At which pressure does ZnCuH3 (cubic perovskite) have a lattice parameter a of 3.4368 Å? We accept a deviation of 0.0080 Å. The calculations use PBE in VASP 6.6.1. Only the settings 0, 3, 6 and 12 GPa can be used for the runs.

The search starts at 0 GPa, with a result of 3.5266 Å. With 3 GPa we get 3.4802 Å. We chose this setting because the last value was too high and pressure usually shortens the lattice parameters. A straight line through the last two runs reaches the target at about 5.8 GPa. The nearest available setting is 6 GPa. It gives 3.4407 Å. This is within the tolerance, so the search ends.